At which share of Co replaced by Ir does MnCoSi (Pnma) attain a mean nearest-neighbour distance of 2.3836 Å, within 0.0060 Å? LDA calculations in VASP 6.6.1 address this. Runs are available at 0, 25, 50, 75 and 100 % and at no intermediate values.

Initially, at 0 %, the value is 2.2691 Å. With the first run at an extreme setting falling short of the target, the search continues only toward the remaining side. At 25 %, the value is 2.2796 Å. Since the previous step did not go far enough, 50 % is tried and returns 2.3003 Å. The last step went the right way but not far enough, so 75 % is next. It gives 2.3493 Å. Next comes 100 %, the setting closest to the linear estimate of about 93 %. It gives 2.3865 Å. Agreement with the target of 2.3836 Å is within the tolerance, which concludes the search after five runs.